The longitudinal speed of sound of GaP (zinc blende) should come to 6.099 km/s, within 0.100 km/s. The question is which share of P replaced by Sb achieves this. Runs with PBEsol in VASP 6.6.1 are used to find out. Settings are fixed in advance. They are 0, 25, 50, 75 and 100 %, and runs are possible at these only.

A first calculation at 75 % gives 4.396 km/s. The value is below the target. One run does not show which way to go. So a second run is made at 25 %, giving 5.362 km/s. The value moved toward the target but stopped short. So the next run goes further, to 0 %. The result is 6.126 km/s. This is within the tolerance. The search ends.